The aim here is to find, among 8 crystals of space group P-43m, one with an elastic constant C11 of 104.1 GPa to within 4.0 GPa. Each candidate is calculated in turn using PBE in GPAW 26.7.0.

The formation energy of every candidate is already known from earlier calculations. The table below collects these values.

```
candidate	formation energy (eV/atom)
NaLi4Ag3S4	-0.79
Sn5C3	0.94
Si7Sn	0.08
Y4P2S3	-1.38
Si7C	0.18
Al4As3P	-0.52
Ge5C3	0.60
Ti4GeC3	0.01
```

Among crystals of space group P-43m, earlier results indicate that the formation energy and the elastic constant C11 tend to rise together. This is used to guide the choice.

Starting with Si7Sn, the calculation gives 133.1 GPa.

Since the result is above the target, the next candidate should have a lower formation energy. We pick Al4As3P (-0.52 eV/atom), which gives 109.1 GPa.

The last two results, joined by a straight line, suggest a formation energy of about -0.65 eV/atom. The closest remaining match is NaLi4Ag3S4, with -0.79 eV/atom, giving 73.7 GPa.

The search ended without a match. Going by the results so far and the rule that guided the search, the wanted crystal should have a formation energy between -0.79 eV/atom and -0.52 eV/atom, but none of the untried candidates falls in that range. The closest result was that of Al4As3P, at 109.1 GPa.